The question here is which of 9 crystals that contain tin has a density of states at the Fermi level of 0.483 states/eV per atom, to within 0.020 states/eV per atom. I calculated the density of states at the Fermi level of the candidates one after another with r2SCAN, using the unnamed plane-wave code.

Table 1 lists the volume per atom of each candidate, taken from earlier calculations.

```json
[
  {"candidate": "GeSn", "structure": "zinc blende", "volume per atom (Å³)": 28.774},
  {"candidate": "Ni2CuSn", "structure": "Heusler", "volume per atom (Å³)": 12.945},
  {"candidate": "Ni2AuSn", "structure": "Heusler", "volume per atom (Å³)": 14.420},
  {"candidate": "Ni2AgSn", "structure": "Heusler", "volume per atom (Å³)": 14.338},
  {"candidate": "AuSn", "structure": "NiAs type", "volume per atom (Å³)": 22.996},
  {"candidate": "Ga2HgSn", "structure": "Cm", "volume per atom (Å³)": 22.513},
  {"candidate": "SiGe2Sn", "structure": "P3m1", "volume per atom (Å³)": 24.943},
  {"candidate": "Al4SnC2", "structure": "R3m", "volume per atom (Å³)": 15.375},
  {"candidate": "CoCu5Sn2", "structure": "Pmm2", "volume per atom (Å³)": 13.637}
]
```

Within crystals that contain tin, earlier calculations show that the density of states at the Fermi level mostly moves against the volume per atom, such that a larger volume per atom means a lower density of states at the Fermi level. The search followed this trend. The first candidate was AuSn, for which I obtained a density of states at the Fermi level of 0.313 states/eV per atom. That is too low. Moving to a smaller volume per atom, I calculated Al4SnC2, whose volume per atom is 15.375 Å³, and found 0.205 states/eV per atom. For Al4SnC2 the value moved away from the target rather than toward it. The volume per atom therefore does not account for everything, but I kept using it as a guide. With the result too low, I selected Ni2CuSn, which has a smaller volume per atom of 12.945 Å³. It yielded 0.517 states/eV per atom. Drawing a straight line through the two most recent points, I expect the target at a volume per atom of roughly 13.210 Å³. I therefore calculated CoCu5Sn2, whose volume per atom of 13.637 Å³ is the closest left, and obtained 0.480 states/eV per atom. With this result inside the tolerance, I identified this crystal as the one sought.